Sought: the biaxial strain in the (001) plane at which SrAuSi3 (I4mm) has a mean nearest-neighbour distance of 2.6587 Å, within 0.0006 Å. Calculations with PBEsol in the unnamed plane-wave code. Runs are possible only at 0, +0.75, +1.5 and +2.25 %.

At +1.5 %: 2.6544 Å.

As stretching a crystal usually moves its atoms apart, a value that is too low points to +2.25 %. That run gives 2.6591 Å. That matches 2.6587 Å within tolerance, and the search stops here, after two runs.